Here we search among 12 crystals that contain magnesium for one with a minimum direct gap of 5.870 eV, within 0.100 eV. Each candidate is calculated in turn with PBE0@PBE in GPAW. Before these calculations, the structures were relaxed with a different method, PBEsol. The mean atomic mass of each candidate is already known and is listed below.

```
candidate,structure,mean atomic mass (u)
MgZnTe2,P6_3mc,86.22
Mg6SeS5,P3m1,32.09
MgZn6CdO8,Cm,41.06
Mg3ZnSn2O8,R-3m,35.98
NaMgF3,Cmcm,20.86
Mg7PbTe2Se6,Amm2,69.15
MgZn2O3,Cmc2_1,33.84
MgO,P4_2/mnm,20.15
Mg2SeS,P-4m2,39.91
Mg3CdO4,Cm,31.17
Na2MgSe2,Ibam,45.65
MgAl2Se2S2,C2,42.90
```

Among crystals that contain magnesium, a higher mean atomic mass has mostly gone together with a smaller minimum direct gap in earlier results. This helps us decide which candidate to try. Starting with MgAl2Se2S2, we get 4.634 eV. The result is below the target, so we pick a crystal with a lower mean atomic mass. Mg3CdO4, at 31.17 u, gives 4.215 eV. For Mg3CdO4 the result moved the wrong way, against the rule of thumb, which shows that the mean atomic mass does not settle everything. The search continues. To bring the result up, we choose MgO, whose mean atomic mass is lower at 20.15 u. The calculation gives 5.816 eV. This is the crystal we were looking for, and the search ends here.